Among 12 crystals that contain calcium, we want the one that reaches a band gap of 0.7 eV, within 0.1 eV. We compute the band gap with LDA in CP2K, one crystal after another.

The table below collects the volume per atom of each candidate, as earlier calculations give it.

| candidate | structure | volume per atom (Å³) |
|---|---|---|
| Ca6As3P | R-3m | 30.2 |
| CaZnGeBi2 | P-6m2 | 28.9 |
| CaTiO3 | cubic perovskite | 11.1 |
| CaGaGeH | P3m1 | 16.4 |
| CaZnAsBr | R3m | 31.7 |
| CaInAsO | P6_3mc | 20.4 |
| Ca2Sb | I4/mmm | 29.6 |
| CaPbO3 | R-3 | 13.8 |
| CaZn2O3 | P3m1 | 13.1 |
| CaCuSnO3 | P4mm | 14.2 |
| CaSiSnO5 | C2/c | 11.8 |
| Ca6As2PI3 | C2/m | 28.5 |

Among crystals that contain calcium, a larger volume per atom mostly goes with a smaller band gap, judging by earlier results. That guides our choice here.

We begin with CaPbO3 and get 1.9 eV.

The result is above the target, so we go for a larger volume per atom. With CaInAsO, at 20.4 Å³, we get 0.8 eV.

So this is the crystal we are looking for, and we stop after two runs.